**Which crystal fits? A target formation energy among crystals that contain molybdenum**

This search covers 13 crystals that contain molybdenum. The goal is a formation energy of -0.6229 eV/atom, within 0.0200 eV/atom. Candidates are calculated one at a time with PBEsol in Quantum ESPRESSO. The mean nearest-neighbour distance of each candidate was calculated earlier. The next table gives these values.

| candidate | mean nearest-neighbour distance (Å) |
|---|---|
| WMoO6 (Pmm2) | 1.818 |
| NbCo10Mo (R-3) | 2.444 |
| Nb2W3Mo3 (R-3m) | 2.742 |
| Pd3W2MoSi3 (I4mm) | 2.620 |
| CrMoN2 (P-6m2) | 2.069 |
| Cr3MoSi4 (R3) | 2.324 |
| MoN (P6_3/mmc) | 2.144 |
| NbMo (Cmme) | 2.707 |
| MoP4 (C2/c) | 2.239 |
| MoSnS4 (I-4) | 2.273 |
| TiW2MoGe8 (Pm) | 2.587 |
| W5MoN6 (P3m1) | 1.985 |
| TaNbMoC2 (R3m) | 2.145 |

Among crystals that contain molybdenum, a larger mean nearest-neighbour distance mostly goes with a higher formation energy. This is known from earlier results. It guides the choice of candidates.

1. MoP4 is calculated first. Its formation energy is -0.4200 eV/atom.
2. Too high. We move to a smaller mean nearest-neighbour distance and choose MoN (2.144 Å). The result is -0.6360 eV/atom.

The tolerance is met. We have found the crystal we were looking for.